Adjusting the biaxial strain in the (001) plane to set the density of WMo (Cmmm)

We sought the biaxial strain in the (001) plane at which the density of WMo (Cmmm) reaches 14.76 g/cm³, within 0.04 g/cm³, using PET-OMat-S calculations in UPET 0.3.1. Runs can be carried out only at -4.5, -3, -1.5 and 0 %, with no intermediate settings.

The first run, at -4.5 %, gives 15.32 g/cm³. So far the value is too high. It is known that stretching a crystal usually lowers its density, and the search therefore continues with -3 %, for which we obtain 15.05 g/cm³. A straight line through the last two runs reaches the target at about -1.4 %. The nearest available setting is -1.5 %, which gives 14.78 g/cm³. The value is within the tolerance, which ends the search.